## The band gap across crystals that contain gallium: looking for a given value

There are 10 crystals that contain gallium to choose from. The target is a band gap of 3.1 eV, with a tolerance of 0.1 eV. The candidates are calculated one after another with HSE06@PBE in GPAW. The atomic positions and cells were relaxed with PBE beforehand.

The mean atomic mass does not need to be calculated. The table lists it for every candidate.

```
candidate	mean atomic mass (u)
Al2Ga4Sb2AsP3 (Cm)	62
Ga3NO3 (R-3m)	39
YGaSb2 (P3m1)	101
Al3Ga3As5N (Pmm2)	57
Al2Ga2Sb3As (C2)	79
GaPO4 (I-4)	27
Al3GaIn4N8 (Cm)	45
GaInAsP (Pc)	73
Ga2InN3 (Imm2)	49
AlGa2P3 (I-4m2)	43
```

The choice of candidate follows earlier results. For crystals that contain gallium, the band gap mostly falls as the mean atomic mass rises.

The first crystal to be calculated is YGaSb2. It gives 0.5 eV.

This result is too low. So the next candidate should have a lower mean atomic mass. I chose GaInAsP, with a mean atomic mass of 73 u. It gives 0.9 eV.

The last result is below the target. So I looked for a lower mean atomic mass. Al3GaIn4N8 has a mean atomic mass of 45 u and gives 1.7 eV.

The result falls short of the target. The next crystal needs a lower mean atomic mass. GaPO4 fits this with 27 u. Its result is 6.5 eV.

The last two results define a straight line. On this line, the target lies at a mean atomic mass of about 40 u. The next candidate is Ga3NO3, with 39 u. It gives 3.1 eV.

This crystal meets the target. No further candidates need to be checked.